At which thickness of a film with (110) faces does the electron affinity of AlAs (zinc blende) reach 4.25 eV, to within 0.03 eV? We answer this with PBEsol+D3(BJ) calculations in Quantum ESPRESSO 7.5. The crystal structures were relaxed beforehand with r2SCAN. The set of possible settings is limited to 4, 8, 12.1 and 16.1 Å.

At 12.1 Å, the first result is 4.36 eV. The value is above the target. Since one run gives no direction, we try 4 Å next, which gives 3.75 eV. The runs at 4 Å and 12.1 Å bracket the target. A run at 8 Å, between the two, gives 4.26 eV. This meets the target of 4.25 eV within the tolerance, so no further runs are needed. In total the search took three runs.